Goal: the share of Sb replaced by As where BSb (zinc blende)'s bulk modulus comes to 119.0 GPa, within 2.0 GPa. Calculations are done with AM05 in VASP. Runs are possible only at 0, 25, 50, 75 and 100 %.

First run: 75 %. Result: 128.3 GPa.

Too high. One point cannot show the direction. We try 50 % and get 119.1 GPa. This is within the tolerance of the target value. We stop here after two runs.